Question: at which strain along [010] under uniaxial stress does the band gap of Si2GeSnO8 (Pmmm) reach 3.05 eV, within 0.01 eV? Calculations with rSCAN in VASP are used to answer it. Only the following settings can be checked: 0, +0.8, +1.6 and +2.4 %.

Starting at 0 % yields 3.21 eV. Run one was made at the end of the range and returned too high a value. That leaves settings on one side only. +1.6 % comes next and gives 3.11 eV. Drawing a straight line through the last two results puts the target near +2.56 %. At +2.4 %, the nearest setting available, the result is 3.05 eV. Since this is within tolerance, the search ends after three runs.

Each run discussed so far appears in the following table, listed in the order it was made.

```
strain (%),band gap (eV)
0,3.21
1.6,3.11
2.4,3.05
```